The pressure at which BaSnO3 (cubic perovskite) attains a bulk modulus of 150.12 GPa, within 5.00 GPa, is sought through calculations with PBEsol in VASP. The runs are restricted to 0, 5, 10 and 20 GPa.

The first run, at 20 GPa, gives 242.04 GPa. With the first run at the end of the range already too high, the remaining candidates lie on one side. Of these, 5 GPa comes next and gives 175.09 GPa.

By a straight line through the two latest runs, the target lies at about -0.6 GPa, so 0 GPa is next, giving 151.02 GPa. This meets the target within the tolerance and concludes the search.